### Selection of a crystal with a target lattice parameter c from crystals of space group P31c

The question addressed here is which of 9 crystals of space group P31c has a lattice parameter c of 7.779 Å, within 0.070 Å. The lattice parameter c is calculated with PBEsol in the unnamed code, one candidate at a time. The known mean atomic masses of the candidates are listed in the table below.

| candidate | mean atomic mass (u) |
|---|---|
| Si3N4 | 20 |
| Si3As4 | 55 |
| Si3Sb4 | 82 |
| Sn3N4 | 59 |
| Ge3Sb4 | 101 |
| Si3P4 | 30 |
| Ge3As4 | 74 |
| Ge3N4 | 39 |
| Ge3P4 | 49 |

For crystals of space group P31c, earlier results indicate that the lattice parameter c is mostly larger where the mean atomic mass is higher. The choice of the next candidate follows this. Starting with Si3N4, the calculation gives a lattice parameter c of 5.633 Å. The result lies below the target. Moving to a higher mean atomic mass, the next candidate is Ge3Sb4, at 101 u, and it gives 7.878 Å. This is too high, so a crystal with a lower mean atomic mass is taken next: Si3Sb4, whose mean atomic mass is 82 u. It gives 7.750 Å. This crystal is the one looked for, and no further candidates need to be examined.